**Selecting one of the crystals of space group Cm that contain sulfur by formation energy**

This section records a search among 16 crystals of space group Cm that contain sulfur for one with a formation energy of -0.417 eV/atom, within 0.050 eV/atom. Each candidate was calculated in turn with PBE in SIESTA 5.4.2.

The table below lists the volume per atom of each candidate, taken from earlier calculations.

```
candidate      volume per atom (Å³)
Hf4Se3S5                      24.18
MgMnS2                        18.21
Cu2As2TeSe2S3                 26.15
Au2As2TeSe2S3                 27.82
Cd8Te6SeS                     33.51
Mg7ZnTeSeS6                   24.90
Zn3Cd2SeS4                    23.39
AlGaS3                        19.93
Zn4Se3S                       23.23
Cd4Se3S                       29.02
CdHg3S4                       26.93
IrTeS                         21.24
Li2TiCu2S4                    19.22
CdHgS2                        26.70
Ag2As2TeSe2S3                 28.47
Zn2SeS                        21.74
```

I relied on a trend seen in earlier results for crystals of space group Cm that contain sulfur: where the volume per atom is larger, the formation energy is mostly higher as well. I started with Mg7ZnTeSeS6, which gives -1.247 eV/atom. That is too low, so I turned next to a crystal with a larger volume per atom: Cd4Se3S, whose volume per atom is 29.02 Å³. It gives -0.638 eV/atom. The result lies below the target, so the next candidate was Cd8Te6SeS, with a larger volume per atom of 33.51 Å³. Its result is -0.407 eV/atom. So this is the crystal that the search was meant to find, reached after three runs.